Calculations with PET-MAD-S 1.6, run in UPET 0.3.1, are used to find the pressure at which HfNb3N4 (R-3m) has a lattice parameter a of 3.1291 Å to within 0.0020 Å. Calculations are restricted to 0, 2, 4, 6 and 8 GPa, with no values in between.

Starting at 4 GPa gives 3.1370 Å. 8 GPa is chosen next because the value is too high and pressure usually shortens the lattice parameters. It gives 3.1211 Å. Drawing a straight line through the last two results gives about 6.0 GPa, so the next run is at 6 GPa, the nearest setting. It gives 3.1289 Å. That meets the target of 3.1291 Å within the tolerance, and the search stops after three runs.